To find the pressure for which the volume per atom of Lu2Ge2O5 (P-3m1) equals 13.066 Å³ within 0.060 Å³, we run a series of PBE calculations in VASP. We can run calculations at 3, 6, 9 and 12 GPa, and at no other settings.

A first calculation at 6 GPa yields 13.396 Å³. So far the value is too high. Since pressure lowers the volume per atom, the next run moves to the side that this points to, with 12 GPa, and gives 12.741 Å³. A straight line through the last two runs reaches the target at about 9.0 GPa. The nearest available setting is 9 GPa, which gives 13.038 Å³. This is close enough to the target of 13.066 Å³, within the tolerance, and the search ends after three runs.